**MnFe2Ni6Pd3 (Pm): strain along [001] under uniaxial stress required for a specified transverse strain**

The task is to find the strain along [001] under uniaxial stress at which the transverse strain of MnFe2Ni6Pd3 (Pm) reaches 0.52 %, within 0.05 %. Each run is a MACE-MPA-0 calculation in MACE 0.3.16. The workflow accepts -1.5, -0.75, +0.75 and +1.5 % as settings and no others.

Starting at +0.75 %, the run returns −0.23 %. −0.75 % is chosen next because the value is too low and a crystal that is stretched in one direction usually shrinks across it. The calculation returns 0.26 %.

A straight line through the last two runs reaches the target at about −1.55 %. The nearest available setting is −1.5 %, which gives 0.53 %. With this result inside the tolerance, the workflow finishes after three runs.